# Share of Se replaced by Te required for a given mean nearest-neighbour distance of GeSnSe4 (single layer)

This memo describes a search for the share of Se replaced by Te at which GeSnSe4 (single layer) has a mean nearest-neighbour distance of 2.729 Å, with a tolerance of 0.010 Å. The calculations use PBEsol in VASP. Only the following settings can be evaluated: 0, 25, 50, 75 and 100 %.

The search begins at 25 %, which gives 2.644 Å. The result lies below the target. To establish the direction, a second run is carried out at 75 %, which yields 2.732 Å.

The result agrees with the target of 2.729 Å within the tolerance, so no further runs are needed. For reference, interpolation between the runs gives about 73.3 % as the setting for exactly 2.729 Å.